The goal is the biaxial strain in the (010) plane that brings the minimum direct gap of Si2GeO6 (C222) to 6.424 eV, within 0.002 eV. We calculate with HSE06@PBE in GPAW 26.7.0. All structures use geometries that PBEsol relaxed beforehand. A run is possible at -1.6, -0.8, 0, +0.8 and +1.6 %, and at no setting in between or beyond.

We start at 0 % and obtain 6.399 eV. That is too low, and one run does not show which way to go, so a second run follows at +0.8 %. It gives 6.365 eV. From a linear estimate through the last two points, the target lies near -0.59 %. We take -0.8 %, the nearest setting, and get 6.420 eV. The direction is right but the step is too small. A run further on, at -1.6 %, gives 6.424 eV. That matches the target of 6.424 eV within the tolerance, and the search ends after four runs.